The aim is to find, among 11 crystals of three elements, one with a shear modulus of 61 GPa, to within 3 GPa. Candidates are calculated one after another with PET-OMAD-S, using UPET. Earlier calculations give the following values of volume per atom for the candidates.

```
candidate,structure,volume per atom (Å³)
GaIn4P5,I-4m2,24.3
Ga2HgTe4,I-42m,30.9
Ca2MgPd2,Immm,22.0
Ti3NbN4,Cmmm,9.6
Ta6AlSb,Pm-3,17.6
Sr3SbP,Pmm2,39.7
PtSn3S8,R-3m,22.4
HfNb2Si3,Cmmm,16.0
CsRb3Br4,Pm-3m,41.9
In4As3P,Pm,27.5
Ca4TeS3,Pm-3m,24.7
```

To choose among the candidates, we use what earlier results show for crystals of three elements: a larger volume per atom mostly comes with a lower shear modulus.

1. We start with Ti3NbN4. Its shear modulus comes out as 148 GPa.
2. That is above the target, so the next candidate has a larger volume per atom: Ga2HgTe4, at 30.9 Å³. It gives 13 GPa.
3. The linear estimate from the last two results is a volume per atom of about 23.3 Å³. The closest remaining candidate is PtSn3S8 (22.4 Å³). It gives 24 GPa.
4. That is below the target, so the next candidate has a smaller volume per atom: HfNb2Si3, at 16.0 Å³. It gives 55 GPa.

No crystal was found. Over four runs, the results narrowed the expected volume per atom to the range from 9.6 Å³ to 16.0 Å³, and the rule used for the search points to the same range. None of the remaining candidates has a volume per atom there. HfNb2Si3 came closest, with 55 GPa.